Calculations with PBE in ABINIT are run on 8 crystals that contain tellurium, one after the other, until one has a volume per atom of 24.945 Å³ within 0.400 Å³. For each candidate, the mean atomic mass is known in advance. The values are:

| candidate | mean atomic mass (u) |
|---|---|
| Cd2TeS (R3m) | 96.12 |
| Mg2Te3C2O3 (C2) | 50.34 |
| Zn2Cd3HgTe6 (P3m1) | 119.51 |
| Hg2TeS (R3m) | 140.21 |
| BeTe (zinc blende) | 68.31 |
| Pb4Te3Se (Pm-3m) | 161.32 |
| Zn2TeS (R3m) | 72.60 |
| AlAgTe2 (I-42d) | 97.51 |

The choice is guided by earlier results for crystals that contain tellurium. In these, the volume per atom is mostly larger where the mean atomic mass is higher. First candidate: Mg2Te3C2O3. Result: 24.399 Å³. The value is below the target, so we pick a higher mean atomic mass. BeTe has 68.31 u and gives 22.722 Å³. BeTe did not follow the expected trend. Its result moved away from the target, so the mean atomic mass does not explain everything. The search continues. To bring the value up, a crystal with a higher mean atomic mass is chosen. This is Cd2TeS (96.12 u), which gives 30.940 Å³. The linear estimate for the mean atomic mass is about 75.83 u. Zn2TeS comes closest among the remaining candidates, at 72.60 u. Result: 24.770 Å³. The result for Zn2TeS, 24.770 Å³, lies within tolerance of the target. The search ends here.